**Biaxial strain in the (001) plane needed for a given minimum optical phonon frequency in SnO (P4/nmm)**

At which biaxial strain in the (001) plane does SnO (P4/nmm) reach a minimum optical phonon frequency of 100.9 cm⁻¹, within 0.4 cm⁻¹? Runs with PBE+D3 in CP2K answer this. Runs are possible only at 0, +1.2, +2.4 and +3.6 %.

Run 1: 0 %, result 106.6 cm⁻¹. Starting at an end of the range gave a value that was too high. That leaves settings on one side only. The next run uses +1.2 % and gives 103.9 cm⁻¹. The last two runs put the target at about +2.5 % on a straight line. The closest setting, +2.4 %, gives 101.0 cm⁻¹. Close enough to the target of 100.9 cm⁻¹. Search finished.

For reference, the full sequence of runs is collected in the following table.

```
strain (%)	min. optical phonon at Γ (cm⁻¹)
0	106.6
1.2	103.9
2.4	101.0
```